# A screen of crystals that contain tin by effective electron mass

Out of 14 crystals that contain tin, which one has an effective electron mass of 0.507 mₑ (within 0.020 mₑ)? To find out, we calculated the effective electron mass for the candidates one after the other, using PBE in GPAW with local orbitals. Earlier calculations give us the minimum direct gap of each candidate, listed in the following table.

| candidate | structure | minimum direct gap (eV) |
|---|---|---|
| MgHg3Sn2Se8 | C2 | 0.43 |
| SiSnC2 | P3m1 | 1.98 |
| Si2SnC3 | P3m1 | 2.56 |
| GeSnN2 | Ima2 | 1.54 |
| Si2SnCO8 | C2 | 2.83 |
| CdMoSnO6 | P312 | 1.93 |
| SnSiO4 | Cc | 2.95 |
| Si2GeSnO8 | C2 | 3.31 |
| TiSn3S8 | R-3m | 0.55 |
| SnSiO4 | I4_1md | 1.89 |
| Si5SnC6 | Cm | 2.31 |
| SnSiO4 | Fmmm | 2.08 |
| SnTeO4 | Cmmm | 1.62 |
| SnSiO4 | F-43m | 2.71 |

For crystals that contain tin, a larger minimum direct gap usually goes along with a larger effective electron mass, based on earlier results. This helped us choose the next candidate.

We started with SiSnC2, which gives 0.327 mₑ. The value is below the target, so we picked Si2SnC3, which has a larger minimum direct gap (2.56 eV). Its result is 0.507 mₑ. That is close enough, so this is the one.